### Locating the biaxial strain in the (100) plane at which ZrTiSi4 (C2/m) reaches a set strain normal to the plane

Using UPET with PET-MAD-S 1.6, we vary the biaxial strain in the (100) plane for ZrTiSi4 (C2/m) until its strain normal to the plane comes to 1.157 %, within 0.100 %. We can run the calculation at -1.6, -0.8, +0.8 and +1.6 %, but not at any other setting.

The search begins at −0.8 %, which gives 0.600 %. Setting −1.6 % is tried next and gives 1.217 %. The choice follows from the last result being too low, since a crystal that is stretched in a plane usually gets thinner across it. With this, the target is met and the search is complete. The runs suggest that exactly 1.157 % corresponds to about −1.522 %.